This search examines 12 crystals that contain hafnium for a maximum zone-centre phonon frequency without LO shift of 243.7 cm⁻¹, with a tolerance of 20.0 cm⁻¹. Each candidate is calculated individually with PBEsol, using VASP 6.6.1.

For all candidates, the mean atomic mass is available in advance, as shown below.

| candidate | mean atomic mass (u) |
|---|---|
| ZrHf3N4 (P4/mmm) | 85.34 |
| HfTiSi (P-62m) | 84.81 |
| CaHfS3 (P3m1) | 62.95 |
| HfTiO4 (I-4m2) | 48.39 |
| KHfTiBiO6 (F-43m) | 57.04 |
| ZrHf2TiS8 (P-42m) | 62.71 |
| HfZnCu2S4 (I-42m) | 62.40 |
| HfInFeCo (F-43m) | 102.02 |
| HfTi2CN2 (I4/mmm) | 52.37 |
| HfGeO4 (P312) | 52.52 |
| HfTiSiC (Pmn2_1) | 66.61 |
| HfSi2GeO8 (C2/m) | 36.27 |

Among crystals that contain hafnium, a higher mean atomic mass has in earlier results mostly gone with a lower maximum zone-centre phonon frequency without LO shift, and the selection is guided accordingly.

The first calculation, for HfTi2CN2, gives 653.6 cm⁻¹. The value is above the target. A higher mean atomic mass is therefore sought, and ZrHf3N4 (85.34 u) is calculated next, giving 550.0 cm⁻¹. Since the result is too high, the search moves to a higher mean atomic mass. The candidate HfInFeCo, whose mean atomic mass is 102.02 u, gives 231.0 cm⁻¹. This result matches the target within the tolerance, so the crystal is the one being looked for. The search required three runs.